Which of the 14 crystals of three elements has a maximum zone-centre phonon frequency without LO shift of 244 cm⁻¹, give or take 30 cm⁻¹? I checked one candidate at a time with r2SCAN calculations in the unnamed plane-wave code.

Here is the volume per atom for each candidate, taken from earlier calculations:

\begin{tabular}{lr}
\hline
candidate & volume per atom (Å³) \\
\hline
ScCuSe2 (I-42d) & 24.2 \\
Mg2BrCl3 (P-6m2) & 26.7 \\
MgHg4S5 (I-4m2) & 25.3 \\
AlHO2 (Pmn2\_1) & 7.1 \\
Si7PbC8 (Pm) & 11.2 \\
Cu2AgPt (I-4m2) & 14.0 \\
LaZnPt2 (P4/mmm) & 19.2 \\
InAuS2 (I-42d) & 24.2 \\
ScInO3 (R-3c) & 12.3 \\
ZnBeSe2 (Pmn2\_1) & 19.8 \\
La5As4P (Immm) & 29.4 \\
TiAl2Ir (I-4m2) & 14.7 \\
LaLuO3 (Pnma) & 14.6 \\
ZrHfN (Cmmm) & 15.8 \\
\hline
\end{tabular}

For crystals of three elements, previous results suggest that the volume per atom and the maximum zone-centre phonon frequency without LO shift mostly move in opposite directions. Candidates with a larger volume per atom should therefore have a lower maximum zone-centre phonon frequency without LO shift, and I chose on that basis.

I started with InAuS2, which gave 312 cm⁻¹. To bring the value down, I chose Mg2BrCl3, with a larger volume per atom of 26.7 Å³, and it gave 341 cm⁻¹. Against the rule of thumb, Mg2BrCl3 took the result further from the target, which shows that the volume per atom isn't all that matters. Since the result was too high, I moved to a crystal with a larger volume per atom, La5As4P (29.4 Å³), and got 237 cm⁻¹. The target is met by La5As4P, with 237 cm⁻¹, and the search needed three runs.